Searching films that contain iodine for a wanted band gap

We're looking through 12 films that contain iodine for a band gap of 1.0 eV, with a tolerance of 0.1 eV. The band gap of each candidate is calculated with PBEsol in GPAW 26.7.0 as we go. The table below lists the mean nearest-neighbour distance of each candidate, known from earlier calculations.

```
candidate      crystal structure                     film  mean nearest-neighbour distance (Å)
AgAsPI(110)                 Pmm2                    8.2 Å                               2.4400
In3Au2I5(001)                  –  12 Å, Au at the surface                               2.9013
Cs2KI3(001)                    –  10 Å, Cs at the surface                               3.5022
BaSrPI(11-20)                R3m                    4.6 Å                               2.9687
CsI(001)               rock salt                    3.8 Å                               3.8223
LiI(001)               rock salt                    8.9 Å                               2.8869
CsPbI3(010)                 Pnma                    7.1 Å                               3.1980
LuCuIN(11-20)               P3m1                    7.4 Å                               2.1212
Cd2PI(11-20)                P3m1                   10.9 Å                               2.5621
In2IBr(110)                 Amm2                    9.8 Å                               3.0360
RbI(110)               CsCl type                   12.3 Å                               3.7284
MgZnPI(11-20)               P3m1                    8.5 Å                               2.4047
```

We can lean on earlier results here. For films that contain iodine, a larger mean nearest-neighbour distance mostly comes with a larger band gap. First up is AgAsPI(110), at 0.0 eV. This undershoots. The search turns to LiI(001), whose mean nearest-neighbour distance is larger at 2.8869 Å. The result is 4.3 eV. Drawing a straight line through these two points, the target falls near a mean nearest-neighbour distance of 2.5439 Å. Closest among the remaining crystals is Cd2PI(11-20) (2.5621 Å), which gives 1.0 eV. Here we have it: this crystal is the one we wanted.